The aim is to find, among 12 crystals of space group P4mm, one with a bulk modulus of 175.9 GPa ± 4.0 GPa. Candidates are calculated one by one with PET-OMat-S in UPET. Earlier calculations give the volume per atom for each candidate. These values are listed below.

\begin{tabular}{lr}
\hline
candidate & volume per atom (Å³) \\
\hline
Li2Mg2BiAs & 20.594 \\
NbCr2MoN2 & 10.994 \\
Al7Ni2Cu3Ru2 & 13.010 \\
MnFe2Ni8Pt & 11.537 \\
Ba2TiSnO6 & 14.111 \\
TaNi2Si & 12.836 \\
Al3CoPtRh & 13.343 \\
TaInCoRu & 15.747 \\
MnAlInNi & 14.428 \\
Co2NiAg & 12.568 \\
HfAlCu2 & 15.073 \\
TiCoCuRu & 13.004 \\
\hline
\end{tabular}

The choice is guided by earlier results for crystals of space group P4mm. In these, the bulk modulus is mostly lower where the volume per atom is larger.

We start with TaInCoRu, which gives 167.0 GPa. The value is below the target, so we pick a smaller volume per atom. HfAlCu2 has 15.073 Å³ and gives 123.9 GPa. HfAlCu2 did not follow the expected trend. Its result moved away from the target, so the volume per atom does not explain everything. The search continues. To bring the value up, a crystal with a smaller volume per atom is chosen. This is TaNi2Si (12.836 Å³), which gives 191.8 GPa. A straight line through the last two results puts the target at a volume per atom of about 13.360 Å³. Of those left, Al3CoPtRh is nearest, with 13.343 Å³. It gives 178.1 GPa. That is within the tolerance, so this crystal is the one sought. The search took four runs.